To find the shear strain between [1-100] and [11-20] that brings the band gap of SnS2 (P6_3mc) to 2.54 eV within 0.01 eV, runs with HISS+SOC in the unnamed code are made at several settings. Prior to the calculations, HSE06+D3 was used to relax the crystal structures. Runs could be performed at 0, +0.75, +1.5 and +2.25 % and at no other settings.

The first run, at +2.25 %, gives 2.48 eV. With the first run placed at the extreme end of the range and its result too low, the search could only move in one direction. +0.75 % was therefore tried next, giving 2.59 eV. A straight line through the last two runs reaches the target at about +1.43 %. The nearest available setting is +1.5 %, which gives 2.54 eV. That result is within the tolerance, and no further runs were needed.

Below, each of the runs described in this section is listed in the order in which it was made.

```
strain (%)  band gap (eV)
2.25                 2.48
0.75                 2.59
1.5                  2.54
```